Calculations with PBE, performed in the unnamed code, are used to determine the share of As replaced by P at which Ga2SbAs (P3m1) attains a lattice parameter c of 6.916 Å, to within 0.006 Å. The set of settings at which calculations were possible is limited to 0, 33.3, 66.7 and 100 %.

The starting point is 100 %, for which the calculation returns 6.836 Å. A value that is too low at an extreme setting leaves only one direction open. Accordingly, 66.7 % was examined next, and it gave 6.875 Å.

A straight line through the preceding two runs meets the target at approximately 32 %. Since 33.3 % is the nearest setting available, the calculation is made there, giving 6.916 Å. Since this agrees with the target of 6.916 Å to within the tolerance, the search concludes after three runs.